## Screening germanium-doped crystals that contain oxygen by maximum gap near the Fermi level

Which of 14 germanium-doped crystals that contain oxygen has a maximum gap near the Fermi level of 2.26 eV, within 0.10 eV? The maximum gap near the Fermi level is calculated with LDA in VASP 6.6.1 for one candidate at a time. The distance to the site's neighbours of every candidate is known from previous calculations and is collected in the following table.

```
candidate   crystal structure                      defect  mean distance to neighbours (Å)
SiO2                   P3_221  Ge-doped, cell of 27 atoms                             1.73
ScAlO3                    R3c  Ge-doped, cell of 40 atoms                             2.02
LiAsO3                    R-3  Ge-doped, cell of 40 atoms                             1.89
Mg2NbAlO6                  R3  Ge-doped, cell of 40 atoms                             1.94
GaInO3                    R3c  Ge-doped, cell of 40 atoms                             1.96
SnPbBi2O6                  R3  Ge-doped, cell of 40 atoms                             1.92
Hf2SiSnO8               I-4m2  Ge-doped, cell of 48 atoms                             1.73
AlInO3                    R3c  Ge-doped, cell of 40 atoms                             2.07
Ag2SiTeO6                  R3  Ge-doped, cell of 40 atoms                             1.90
Mg2AlGa3O8               Imm2  Ge-doped, cell of 28 atoms                             2.01
CsAlO2                  Fd-3m  Ge-doped, cell of 32 atoms                             1.83
In2O3                    R-3c  Ge-doped, cell of 40 atoms                             1.96
CsZnBP2O8                 P-1  Ge-doped, cell of 26 atoms                             1.74
MgZnSi2O6                  R3  Ge-doped, cell of 40 atoms                             1.88
```

For germanium-doped crystals that contain oxygen, previous results indicate that the maximum gap near the Fermi level is mostly smaller where the distance to the site's neighbours is larger. The search uses this to select candidates.

Ge-doped MgZnSi2O6 is taken first, with a result of 4.52 eV.

Since the value is too high, Ge-doped AlInO3 is chosen next for its larger distance to the site's neighbours of 2.07 Å. It yields 2.27 eV.

With this result the search is complete after two runs, and this crystal is the one sought.